# The band gap of Ga3In4Sb4As3 (Cm) as a function of pressure

Using mBJ in VASP, we look for the pressure at which Ga3In4Sb4As3 (Cm) reaches a band gap of 0.72 eV, allowing a deviation of 0.02 eV. These calculations start from structures relaxed with r2SCAN, not with the method used for the properties themselves. Runs exist for 0, 1.5, 3 and 4.5 GPa and for no other settings, so the question has to be answered on this grid.

The search begins at 0 GPa, where the value is 0.42 eV. Since the first run, made at the end of the range, gave a value that was too low, every setting that could raise it lies on the same side. We take 1.5 GPa next and find 0.57 eV. Drawing a straight line through the last two results, we expect the target near 3.0 GPa. We run the closest available setting, 3 GPa, and obtain 0.71 eV. This is within the tolerance of the target, so the search ends here.